Using r2SCAN in VASP 6.6.1, we look for the biaxial strain in the (001) plane at which Y2O3 (Ia-3) reaches a volume per atom of 14.774 Å³, allowing a deviation of 0.030 Å³. Runs exist for -1.2, 0, +1.2 and +2.4 % and for no other settings, so the question has to be answered on this grid.

At +1.2 %, the starting point, the result is 15.109 Å³.

As stretching a crystal usually gives it more volume, and the present value is too high, the search moves towards 0 %. With this setting we obtain 14.936 Å³.

The linear estimate from the last two runs is about -1.1 %. The nearest available setting is -1.2 %, and there the value is 14.755 Å³.

This agrees with the target within the tolerance, which concludes the search.